This part searches for a value of the pressure that brings the lattice parameter c of YAlInN3 (Imm2) to 9.56 Å. Results within 0.01 Å count as a match. The method is r2SCAN, and the program is VASP. Runs are possible only at the following settings: 0, 4, 8 and 16 GPa.

A first run is made at 8 GPa. It gives 9.49 Å. So far the result is too low. Since pressure usually shortens the lattice parameters, the next setting should be 0 GPa. The run with 0 GPa gives 9.60 Å. The last two runs define a straight line. This line reaches the target at roughly 2.9 GPa. The run at the nearest setting, 4 GPa, gives 9.54 Å. No setting meets the target of 9.56 Å. It falls between the results for 0 GPa and 4 GPa, which are neighbours. Both results miss the tolerance. The best choice is 4 GPa, which gives 9.54 Å. Linear interpolation puts the target at about 2.7 GPa.